Matching the ionisation energy to a target across sheets that contain zirconium

Which of 8 sheets that contain zirconium has an ionisation energy of 5.9 eV, within 0.1 eV? The ionisation energy is calculated with LDA in Quantum ESPRESSO 7.5, one candidate at a time. Geometries come from an earlier relaxation with r2SCAN+D3(BJ). Earlier calculations give the following band gaps for the candidates.

| candidate | form | band gap (eV) |
|---|---|---|
| ZrSn3Se8 | 2 layers | 0.198 |
| ZrSe3 | 2 layers | 0.342 |
| ZrNCl | 2 layers | 1.796 |
| ZrS2 | 3 layers | 0.984 |
| ZrMo2O8 | single layer | 3.240 |
| Zr2Se3S | 2 layers | 0.429 |
| ZrBrN | single layer | 1.773 |
| ZrHfS4 | single layer | 1.060 |

Earlier results for sheets that contain zirconium show that those with a larger band gap mostly have a higher ionisation energy. This guides the choice of candidates.

First run: ZrNCl, giving 6.8 eV. The result is above the target. We move to a smaller band gap and take ZrHfS4 (1.060 eV), which gives 6.6 eV. The value exceeds the target, so the next candidate has a smaller band gap. Zr2Se3S, at 0.429 eV, gives 5.9 eV. The crystal fits the target 5.9 eV. The search is finished.